Using PBE0@PBE in GPAW, I searched for the biaxial strain in the (001) plane that gives K2SnBr6 (P4/mnc) a minimum direct gap of 3.387 eV, within 0.005 eV. Before these calculations, the structures were relaxed with PBE. I can give results for -2.4, -1.2, 0, +1.2 and +2.4 % only, since these are the settings at which runs are possible.

I start at 0 %, which gives 3.327 eV. The result lies below the target, but the direction is not yet clear from one run, so I try −2.4 %. That gives 3.385 eV. This falls within the tolerance, so I ended the search.